# Progress on finding the pressure that gives InAlN2 (R3m) the wanted band gap

The question for this part of the work was at what pressure the band gap of InAlN2 (R3m) comes to 0.883 eV, within 0.005 eV. We answered it with LDA calculations in FLEUR. We took the crystal structures as relaxed earlier with PBEsol. Our runs are restricted to 0, 1.5, 3 and 6 GPa, which means any answer must come from among these points.

We began at 0 GPa and obtained 0.873 eV.

Since the first result was too low and had come from a setting at the edge of the range, every remaining candidate lay on a single side of it. The search moved to 3 GPa, and this run gave 0.923 eV.

Since the results at 0 GPa and 3 GPa bracket the target, the next run was placed at 1.5 GPa, in between, and gave 0.899 eV.

The settings 0 GPa and 1.5 GPa are neighbours, and the target of 0.883 eV lies between their results, yet both miss it by more than the tolerance allows. The closest result came from 0 GPa, at 0.873 eV, and a linear interpolation suggests the target would be reached at about 0.6 GPa.

All of the runs described above appear in the next table, listed in the sequence in which they were made.

| pressure (GPa) | band gap (eV) |
|---|---|
| 0 | 0.873 |
| 3 | 0.923 |
| 1.5 | 0.899 |